Goal: a mean nearest-neighbour distance of 2.37 Å (tolerance 0.02 Å) among 11 crystals that contain aluminium. Method: PBEsol in VASP, one candidate per run. I list the candidates with their mean atomic mass, which was available before the search.

```
candidate	structure	mean atomic mass (u)
Al2CuAgTe4	Ama2	91.97
Al6GaP7	Cm	32.03
Al2GaAsN4	P-42m	31.83
AlIn4SbAs5P	Cm	84.47
Al2Pt4P3I3	P3m1	108.99
Al4BSb2As3	Imm2	58.70
La6AlSn	P4/mmm	122.39
Al2In3As2P3	Cm	64.12
AlGaNi6	P4/mmm	56.11
SrMg2AlIn	I4mm	55.61
Al4As3P	P6_3mc	45.46
```

For crystals that contain aluminium, earlier results show that a higher mean atomic mass mostly goes with a larger mean nearest-neighbour distance, and I choose the next candidate on that basis.

Starting candidate: Al2In3As2P3, result 2.44 Å. To bring the value down, I picked Al4BSb2As3, with a lower mean atomic mass (58.70 u), and got 2.38 Å. This is the crystal the search was meant to find, and no further candidates need checking.